### Reaching a set band gap in SiSnC2 (P-4m2) by varying the biaxial strain in the (001) plane

I looked for the biaxial strain in the (001) plane at which the band gap of SiSnC2 (P-4m2) hits 1.871 eV (tolerance 0.010 eV), using G0W0@PBE in VASP 6.6.1. Relaxation was done separately, with PBE. Runs are only available at 0, +0.8, +1.6 and +2.4 %.

At +0.8 % the result is 1.735 eV. That falls short, and the direction isn't clear from one run. At 0 % I get 1.667 eV. Drawing a straight line through the last two results gives about +2.40 %. At +2.4 %, the closest setting, the result is 1.868 eV. That is within the tolerance, so the search stops here.